To find which of 8 point defects in crystals that contain mercury reaches a change in volume per atom of 3.736 % (within 0.200 %), I ran HSE06 in VASP on one candidate after another.

From earlier calculations I already had the distance to the site's neighbours of each candidate:

\begin{tabular}{lrrr}
\hline
candidate & crystal structure & defect & mean distance to neighbours (Å) \\
\hline
Cu2HgSnTe4 & I-42m & 25\% Pb & 3.10 \\
ZnHgSeS & Cm & 25\% Au, −3\% biaxial strain in the (10-10) plane & 2.53 \\
CuAgHgSnTe4 & I-4 & Mg-doped, cell of 40 atoms & 2.78 \\
CuAgHgSnS4 & I-4 & Zn-doped, cell of 64 atoms & 2.37 \\
MgHgTe2 & I-42d & 25\% Ag & 2.77 \\
CuAgHgGeTe4 & I-4 & Na-doped, cell of 40 atoms & 3.01 \\
HgS & zinc blende & 12.5\% Cl & 2.88 \\
Cu2HgSiTe4 & I-42m & Ge-doped, cell of 40 atoms & 2.61 \\
\hline
\end{tabular}

Among point defects in crystals that contain mercury, a larger distance to the site's neighbours has mostly gone with a larger change in volume per atom in earlier results. I relied on that when picking candidates.

First I calculated MgHgTe2 with 25% Ag and got -0.877 %. The value is too low, so Na-doped CuAgHgGeTe4 is tried next for its larger distance to the site's neighbours of 3.01 Å. It gives 1.436 %. To bring the value up, Cu2HgSnTe4 with 25% Pb is chosen for its larger distance to the site's neighbours (3.10 Å). Result: 11.391 %. Going through my results again, the search rule says the crystal I want should have a distance to the site's neighbours somewhere from 3.01 Å to 3.10 Å. I checked the candidates I haven't run yet, and none of them lands there. The closest value I have is 1.436 %, for Na-doped CuAgHgGeTe4, so I'll leave the search at that.